**A crystal with a specified elastic constant C12 from among crystals that contain ruthenium**

Among 9 crystals that contain ruthenium, we searched for one with an elastic constant C12 of 120 GPa, within 4 GPa, calculating one candidate at a time with MACE at the MACE-MPA-0 level. The formation energy of each candidate is known from earlier calculations and is listed in the following table.

| candidate | formation energy (eV/atom) |
|---|---|
| TaAl3Ru2 (P4mm) | −0.57 |
| Ni2RuSi6 (P-3m1) | −0.36 |
| Co3Ir2Ru (P3m1) | 0.08 |
| ZrRuPb2O6 (Fm-3m) | −1.85 |
| Ti2TaNbRu4 (P4/mmm) | −0.53 |
| CoNiRu2 (P-6m2) | 0.15 |
| Sr3HfRuO7 (I4mm) | −2.75 |
| TaCo2Ru (P4/mmm) | −0.21 |
| Ru4Si3Ge (R3) | −0.56 |

The choice among the candidates is guided by earlier results for crystals that contain ruthenium, in which a higher formation energy mostly came with a higher elastic constant C12.

Calculated first, CoNiRu2 has an elastic constant C12 of 186 GPa. As the result is too high, TaAl3Ru2 was taken next because of its lower formation energy, −0.57 eV/atom, and it gives 154 GPa. With the result above the target, we turned to ZrRuPb2O6, whose formation energy of −1.85 eV/atom is lower, and found 106 GPa. The search therefore concludes without finding a suitable crystal. According to the guiding rule and the values obtained so far, the formation energy of the wanted crystal should lie between −1.85 eV/atom and −0.57 eV/atom, but every untried candidate lies outside this window. The nearest value, 106 GPa, was found for ZrRuPb2O6.